At which thickness of a film with (001) faces does the band gap of TiO2 (I4_1/amd) come to 1.448 eV, within 0.020 eV? This question is answered here with PBEsol calculations in GPAW 26.7.0. Only the settings 4.8, 7.2, 9.6 and 12 Å were available for the runs.

A first run was made at 7.2 Å and gave 1.558 eV. As the value so far is too high and one run gives no direction, a second calculation at 4.8 Å was carried out, with the result 1.819 eV. Since the last change moved the value away from the target, I went to the other side instead, to 9.6 Å, where the result is 1.454 eV. Since this result lies within the tolerance, the search was complete after three runs.